We want to know at which strain along [010] under uniaxial stress the volume per atom of ZnSiN2 (Pna2_1) reaches 10.726 Å³, within 0.010 Å³. We answer this with PBE calculations in VASP 6.6.1. Runs are available at -1.5, 0, +1.5 and +3 % and at no other settings.

The search opens with a run at −1.5 %, which gives 10.488 Å³. The value obtained so far is too low. Since stretching a crystal usually gives it more volume, the next run uses 0 %, which gives 10.569 Å³. The linear estimate from the last two runs is about +2.9 %. The nearest setting we can use is +3 %, and it gives 10.724 Å³. That is within the tolerance, and the search stops here, after three runs in total.